We looked for a net spin moment per atom of 0.566 μB, within 0.080 μB, among 11 films with (100) faces that contain silicon. One candidate at a time was calculated with PBEsol in VASP 6.6.1. Earlier calculations provide the density of states near the Fermi level for every candidate. These values are given in the following table.

```
candidate         crystal structure                     film  DOS within 0.2 eV of the Fermi level (states/eV per atom)
CoRuSi2(100)                   P2_1                    9.1 Å                                                       0.48
Hf3TiTa2Si4(100)                  –  14 Å, Ti at the surface                                                       0.74
SmRuSi(100)                  P4/nmm                    4.2 Å                                                       3.76
CoRuSiGe(100)                     –  14 Å, Ge at the surface                                                       0.56
TiVSi2(100)                       –    7 Å, V at the surface                                                       0.89
ThFe2SiC(100)                  Cmcm                    7.7 Å                                                       0.85
PrMnCoSi2(100)                I-4m2                    4.0 Å                                                       2.20
LaMnSi(100)                  P4/nmm                    6.0 Å                                                       0.97
FeMoSi2(100)                   P2_1                    9.3 Å                                                       0.85
LaYFe2Si2(100)                    –    8 Å, Y at the surface                                                       0.84
Mn2NiSi(100)                  I-4m2                    3.6 Å                                                       1.22
```

Among films with (100) faces that contain silicon, a higher density of states near the Fermi level mostly goes with a larger net spin moment per atom, according to earlier results. We use this to guide the search.

We started with FeMoSi2(100), which gave 0.261 μB. Since the value was below the target, we chose a crystal with a higher density of states near the Fermi level. The choice was Mn2NiSi(100), at 1.22 states/eV per atom, which gave 1.950 μB. A linear estimate from the last two results places the target near a density of states near the Fermi level of 0.92 states/eV per atom. The closest remaining candidate is TiVSi2(100) (0.89 states/eV per atom), which gave 0.041 μB. From the last two results, a linear estimate puts the target at a density of states near the Fermi level of roughly 0.98 states/eV per atom. Among those left, LaMnSi(100) is nearest with 0.97 states/eV per atom. It yielded 0.533 μB. It is therefore the crystal that was looked for. The search required four runs.